For BN (P-6m2), the aim is to locate the biaxial strain in the (0001) plane at which the minimum direct gap equals 4.449 eV within 0.020 eV. The runs below were done with LDA in CP2K 2026.2. Calculations for this entry are available only at -3, -1.5, 0, +1.5 and +3 %.

Starting at -3 %, the calculation gives 4.560 eV.

Too high at the extreme setting, so the next run moves inward. At -1.5 % the result is 4.443 eV.

This result lies within the tolerance, and the search ends.

An interpolation between the runs places the exact value of 4.449 eV at roughly -1.58 %.